This search goes through 8 crystals that contain gallium to find a band gap of 0.933 eV, within 0.100 eV. We calculate the band gap with optB88-vdW in VASP 6.6.1 for one crystal at a time. A relaxation with r2SCAN precedes these calculations and supplies the structures. We start from the mean atomic mass of each candidate, which the table gives:

| candidate | structure | mean atomic mass (u) |
|---|---|---|
| Ga3In2Sb5 | I-4m2 | 104.8 |
| Ga2SiGeO7 | Cm | 32.0 |
| Ga3In2As5 | I-4m2 | 81.3 |
| Al2GaIn2Sb5 | Cm | 96.2 |
| GaAlN2 | Cm | 31.2 |
| Ga3In2N5 | I-4m2 | 50.9 |
| Ga2PN | Cm | 46.1 |
| Al2Ga2As3P | P-4m2 | 56.1 |

Earlier results for crystals that contain gallium guide the search. In these crystals, the band gap is mostly smaller when the mean atomic mass is higher.

The first candidate, Ga2SiGeO7, gives 2.927 eV. Too high, so we pick a crystal with a higher mean atomic mass, namely Ga3In2As5 at 81.3 u. It yields 0.000 eV. The result lies below the target. We therefore turn to Al2Ga2As3P, whose mean atomic mass of 56.1 u is lower, and obtain 1.183 eV. The results collected so far and the rule behind the search point to a mean atomic mass between 56.1 u and 81.3 u. The untried candidates do not reach into this window, so the search closes without a find. Of the crystals computed, Al2Ga2As3P comes closest, with 1.183 eV.